The question here is at which strain along [010] under uniaxial stress the density of MoO3 (Cmcm) reaches 4.653 g/cm³, within 0.004 g/cm³. We answer it with calculations using rev-vdW-DF2 in VASP. Keep in mind that runs exist for -1, -0.5, 0, +0.5 and +1 % only.

Starting at -1 %, we obtain 4.739 g/cm³.

Given that the value is too high and that stretching a crystal usually lowers its density, the appropriate next setting is -0.5 %. It yields 4.718 g/cm³.

From a linear estimate based on the last two runs, the target should lie at about +1.05 %. Running at +1 %, the closest available setting, gives 4.655 g/cm³.

With this result the target of 4.653 g/cm³ is met, and the search ends.